We vary the biaxial strain in the (001) plane for Ba4Sn5PbO15 (P4/mmm). The goal is a band gap of 0.83 eV, within 0.03 eV. The calculations use PBE in Quantum ESPRESSO. Settings in between cannot be run. The allowed settings are -2, -1, 0, +1 and +2 %.

We start at 0 %. The result is 0.51 eV. Too low so far. A single run cannot show the direction. We therefore try -1 %, which gives 0.66 eV. A linear estimate from the last two runs points to about -2.1 %. We take the nearest setting, -2 %. The result is 0.81 eV. The result agrees with 0.83 eV within the tolerance. The search ends after three runs.